We look for a bulk modulus of 101 GPa, to within 3 GPa, among 12 crystals of space group I4/mmm that contain aluminium, calculating the candidates one by one with MACE-MPA-0 in MACE.

For each candidate, the mean nearest-neighbour distance is available from previous calculations and is listed below.

<table>
<tr><th>candidate</th><th>mean nearest-neighbour distance (Å)</th></tr>
<tr><td>AlCu5Hg2</td><td>2.60</td></tr>
<tr><td>TaNbAl2Pb4O12</td><td>2.12</td></tr>
<tr><td>Lu5YAl2N2</td><td>2.52</td></tr>
<tr><td>MnAl2Ni3</td><td>2.50</td></tr>
<tr><td>Al2Fe</td><td>2.47</td></tr>
<tr><td>Sc2AlInN4</td><td>2.16</td></tr>
<tr><td>Al2Co</td><td>2.50</td></tr>
<tr><td>TiMn4Al8</td><td>2.55</td></tr>
<tr><td>Zn2AlCu5</td><td>2.60</td></tr>
<tr><td>Ba4TaNbAl2O12</td><td>2.16</td></tr>
<tr><td>Sr4TaNbAl2O12</td><td>2.11</td></tr>
<tr><td>NbAl5Ni2</td><td>2.49</td></tr>
</table>

Within crystals of space group I4/mmm that contain aluminium, earlier results show the mean nearest-neighbour distances and bulk moduli mostly moving in opposite directions, with a larger mean nearest-neighbour distance usually meaning a lower bulk modulus. This is what guides our choice.

Starting with NbAl5Ni2, we get 150 GPa. The result is above the target, so we pick a crystal with a larger mean nearest-neighbour distance. AlCu5Hg2, at 2.60 Å, gives 103 GPa. The value agrees with the target within the tolerance, and the search is complete after two runs.